# Finding the share of Hf replaced by Zr at which HfSe3 (P2_1/m) reaches a given volume per atom

Which share of Hf replaced by Zr gives HfSe3 (P2_1/m) a volume per atom of 23.85 Å³, within 0.02 Å³? Runs with r2SCAN+rVV10 in the unnamed plane-wave code settle the question. Calculations are available only at the following settings: 0, 25, 50, 75 and 100 %.

The first run, at 75 %, gives 23.96 Å³.

This is too high, and one run does not show which way to go. A second run at 50 % gives 23.84 Å³.

With this value inside the tolerance, the search is complete after two runs.